The aim was to find the number of layers that brings the minimum direct gap of HfS2 (CdI2 type) to 2.03 eV, within 0.01 eV. I calculated it with optB86b-vdW in VASP 6.6.1. All calculations start from structures that I relaxed earlier with PBE+D3(BJ). Calculations are possible at 1, 2, 3 and 5 layers only, and at no other setting.

I started at 5 layers, which gives 1.82 eV. At the extreme setting used first, the result was too low. I therefore turned to the remaining side and ran 3 layers, which gives 1.90 eV.

Not yet far enough, though in the right direction. At 2 layers the result is 1.99 eV. That was the right direction, but not far enough. The next run, at 1 layer, gives 2.04 eV. I accepted this value, since it lies within the tolerance, and made no further runs.